We seek the share of In replaced by Al at which InAs (zinc blende) has a mean nearest-neighbour distance of 2.508 Å, within 0.008 Å. The answer comes from PBEsol calculations in GPAW. The calculations can be done at 0, 25, 50, 75 and 100 % only.

A first run at 25 % gives 2.535 Å.

The result exceeds the target. We need a second point to find the direction. At 50 % we get 2.511 Å. The value falls within the tolerance. The search took two runs in all.